The task is to find, among 12 films that contain tin, one whose ionisation energy equals 6.353 eV within 0.070 eV. Calculations with PBEsol in the unnamed code are done one candidate at a time. For each candidate, the mean nearest-neighbour distance has already been calculated. We collect these values here.

| candidate | crystal structure | film | mean nearest-neighbour distance (Å) |
|---|---|---|---|
| CdSnO3(11-20) | R3c | 5.5 Å | 2.0528 |
| SrSnS3(010) | Pnma | 5.8 Å | 2.5232 |
| Si3SnCl(100) | – | 13 Å, H-capped, Cl at the surface | 2.2990 |
| Ba2SnPbO6(100) | I4/m | 5.9 Å | 2.1376 |
| Mg2SnS3(10-10) | P-3m1 | 13.1 Å | 2.4996 |
| BeAg2SnSe4(100) | I-4 | 5.9 Å | 2.3624 |
| Ca2SnO4(100) | Pbam | 11.5 Å | 2.1292 |
| Sn3Se3S2O(110) | – | 8 Å, O at the surface | 2.4071 |
| Ge2SnTe2Se(010) | Cm | 10.4 Å | 2.6910 |
| CdSnSb2(11-20) | R3m | 4.6 Å | 2.7480 |
| Ge4Sn2Te3Se3(010) | Cm | 18.8 Å | 2.7049 |
| GeSn2N4(010) | P2_1/m | 6.6 Å | 1.8876 |

We draw on earlier results for films that contain tin. In these, a larger mean nearest-neighbour distance usually comes with a lower ionisation energy. The search is guided accordingly. The starting candidate is Ge4Sn2Te3Se3(010). The value obtained is 4.490 eV. Too low. We move to a smaller mean nearest-neighbour distance and select CdSnO3(11-20), with 2.0528 Å. There the value is 6.392 eV. With this result the target is met. The search ends here.